Here the task is to find which strain along [001] under uniaxial stress gives GaInAsP (Pmm2) a phonon-limited hole mobility at 300 K along the stress of 281 cm²/(V s), within 1 cm²/(V s), and r2SCAN calculations in VASP 6.6.1 do the work. The mobility also draws on other calculations: HSE06 bands from VASP, and GGA electron–phonon couplings from Quantum ESPRESSO. Now, runs can be done at -3.6, -2.4, -1.2 and 0 %, but not at any other setting.

First we try −3.6 %. That gives 268 cm²/(V s). An extreme setting was tried first, and its value is too low. The search therefore moves to the remaining side, starting with −2.4 %, which yields 269 cm²/(V s). The step was in the right direction but too small. At 0 %, further on, we get 281 cm²/(V s). That is close enough, and with three runs made the search is finished.

Here are all of those runs again, listed in the order we did them.

| strain (%) | phonon-limited hole mobility at 300 K along the stress (cm²/(V s)) |
|---|---|
| −3.6 | 268 |
| −2.4 | 269 |
| 0 | 281 |